## What pressure gives MnGaPd2 (Heusler) the Fermi velocity we want?

We want the pressure at which MnGaPd2 (Heusler) has a Fermi velocity of 6.69 ×10⁵ m/s, to within 0.01 ×10⁵ m/s, and we find it with WC calculations in PySCF 2.15.1. Before these calculations, the structures had been relaxed with PBEsol. Only 0, 5, 10 and 20 GPa are available as settings for the runs.

To begin with, a run at 5 GPa gives 6.85 ×10⁵ m/s. The value is above the target, and it is not yet clear which way the setting should change. At 0 GPa the result is 6.87 ×10⁵ m/s. That was the wrong direction, so the next run goes the other way, to 10 GPa, and gives 6.81 ×10⁵ m/s. The step was in the right direction but too short, so we go on to 20 GPa and get 6.69 ×10⁵ m/s. This is close enough to the target of 6.69 ×10⁵ m/s, and the search stops.